The question is which biaxial strain in the (111) plane gives ThB12 (Fm-3m) a volume per atom of 8.49 Å³, within a tolerance of 0.03 Å³. Each step is a calculation with PBEsol, carried out in VASP. Because runs can only be performed at -1.2, 0, +1.2 and +2.4 %, the question comes down to choosing among these settings.

A first calculation at +2.4 % yields 8.67 Å³. It is known that stretching a crystal usually gives it more volume. Since the value found so far is too high, the search shifts accordingly to +1.2 %, where the result is 8.50 Å³. With that, the target of 8.49 Å³ is met within the tolerance, and two runs turned out to be enough.